Finding a target band gap on the k-point mesh among crystals of three elements

The runs below search 9 crystals of three elements for one whose band gap on the k-point mesh is 2.22 eV, allowing 0.09 eV either way. Each run covers one candidate and uses PBE+U in VASP. Zero stands for any gap under 0.1 eV. The table below lists the formation energy of each candidate, taken from earlier calculations.

```
candidate          formation energy (eV/atom)
Eu2Pd5Sn4 (Cmce)                       -0.647
Li2MnF4 (P4_322)                       -3.081
Eu2Cu5Si8 (P-3m1)                      -0.032
TaCoO4 (I4_1md)                        -2.433
Li2Mn3O6 (P-1)                         -2.082
Eu2Zn15Ge2 (R-3m)                      -0.167
V3SnO7 (P2_1/m)                        -2.291
GdCu9Sn4 (I4/mcm)                      -0.122
VAg8O6 (P6_3cm)                        -0.693
```

Among crystals of three elements, earlier results suggest that the band gap on the k-point mesh mostly falls as the formation energy rises. The search uses this to choose the next candidate.

The search begins with Eu2Pd5Sn4, which gives 0.00 eV. The last result is too low, so a crystal with a lower formation energy is next: TaCoO4, whose formation energy is -2.433 eV/atom. It gives 1.09 eV. Too low, so the next choice is Li2MnF4, whose formation energy is lower (-3.081 eV/atom). The result is 4.37 eV. This search did not find a matching crystal in three runs. Its results, read together with the search rule, place the wanted formation energy between -3.081 eV/atom and -2.433 eV/atom. No untried candidate has a formation energy within those bounds. The closest value obtained was 1.09 eV, for TaCoO4.